Searching crystals of space group R-3 for one with a wanted minimum direct gap

The question was which of 9 crystals of space group R-3 comes to a minimum direct gap of 4.1 eV, within 0.1 eV. I calculated the minimum direct gap one candidate at a time with LDA (VWN) in FLEUR. The geometries come from an earlier relaxation with r2SCAN, not from these calculations. The table below lists the mean atomic mass of each candidate, which was already known.

| candidate | mean atomic mass (u) |
|---|---|
| LuSbO3 | 68.9 |
| La2MgHfO6 | 57.7 |
| HfZnO3 | 58.4 |
| La2MgTiO6 | 44.6 |
| La2MgSiO6 | 42.6 |
| NbGaF6 | 34.6 |
| NaAsF6 | 26.5 |
| NaBiF6 | 43.2 |
| NaSbF6 | 32.3 |

Among crystals of space group R-3, a higher mean atomic mass has mostly gone with a smaller minimum direct gap in earlier results, which helped decide which candidate to try.

My first choice was NaSbF6, and its minimum direct gap turned out to be 5.2 eV.

Since the result was above the target, I moved to La2MgTiO6, with a higher mean atomic mass of 44.6 u, and got 3.3 eV.

A straight line through the last two results puts the target at a mean atomic mass of about 39.4 u. Of the crystals left, La2MgSiO6 comes nearest, at 42.6 u, and it gave 4.0 eV.

This is therefore the crystal the search was meant to find, reached after three runs.